## Finding the pressure that gives Y2ScAlO6 (P-6m2) the wanted mean nearest-neighbour distance

I need the pressure at which Y2ScAlO6 (P-6m2) has a mean nearest-neighbour distance of 1.9991 Å, with a tolerance of 0.0020 Å. To find it I ran PBEsol calculations in VASP 6.6.1 at several settings. Only the following settings can be run: 0, 3, 6 and 9 GPa.

Starting point: 0 GPa, with a result of 2.0085 Å. Status: the value is too high. From physics, pressure usually brings the atoms closer together. I therefore ran 6 GPa next, which returned 1.9877 Å. From the last two runs, a linear estimate points to about 2.7 GPa, so I chose 3 GPa as the nearest available setting. It gives 1.9978 Å. This is close enough to the target of 1.9991 Å, and the search ends after three runs.